This search covers 8 crystals of space group Pm-3n. The target is a density of 7.943 g/cm³, within 0.100 g/cm³. r2SCAN calculations in the unnamed code are run for one candidate at a time. Each candidate's mean atomic mass is already known. The table below shows these values.

```
candidate,mean atomic mass (u)
V3Si,45.2
TiMo3,83.9
Cu3As,66.4
V3Ge,56.4
V3Sn,67.9
V3Pb,90.0
V3Pd,64.8
Re3Ge,157.8
```

For crystals of space group Pm-3n, earlier results link the mean atomic mass and the density. Where the mean atomic mass is higher, the density is mostly higher. This guides the selection. First, Re3Ge is calculated. The result is 17.887 g/cm³. Too high, so we move to a lower mean atomic mass. The candidate is V3Pd, at 64.8 u. The calculation yields 7.879 g/cm³. The tolerance is met by this crystal. The search took two runs in total.